Calculations with PBE in VASP 6.6.1 are used to search 12 crystals of space group P4/mmm for a longitudinal speed of sound of 3.885 km/s, within 0.100 km/s. One candidate is calculated at a time.

For each candidate, the mean nearest-neighbour distance is already known from previous calculations and is listed below.

| candidate | mean nearest-neighbour distance (Å) |
|---|---|
| K2ClF | 3.009 |
| Ni2CN | 2.023 |
| KLaHf2O6 | 2.220 |
| CuAgCl2 | 2.702 |
| MgZnTe2 | 2.934 |
| TaVC2 | 2.169 |
| FeCu3 | 2.542 |
| BaSrCl4 | 3.096 |
| BaZr2PbO6 | 2.275 |
| BaHfAl2O6 | 2.008 |
| YPbPTe | 3.060 |
| AlSnAsSe | 2.831 |

Earlier results for crystals of space group P4/mmm show that those with a larger mean nearest-neighbour distance mostly have a lower longitudinal speed of sound. This guides the choice of the next candidate.

A first calculation, for TaVC2, gives 7.580 km/s. Since the result exceeds the target, the next candidate should have a larger mean nearest-neighbour distance. This is BaSrCl4 (3.096 Å), which gives 3.820 km/s. This is the crystal in question, and no further candidates are examined.